At which pressure does the lattice parameter a of IrO2 (rutile) reach 4.466 Å, within 0.001 Å? This is answered by calculations with PBEsol in VASP. The admissible settings are 0, 1.5, 3 and 4.5 GPa, and no values between them are computed.

A first calculation at 0 GPa gives 4.485 Å.

Result so far: too high. Physical basis for the next step: pressure usually shortens the lattice parameters. Next setting: 1.5 GPa, giving 4.475 Å.

A linear estimate gives about 2.8 GPa. The next run uses the nearest available setting, 3 GPa, and yields 4.466 Å.

Since this value is within the tolerance, no further run is needed. In total, the search took three runs.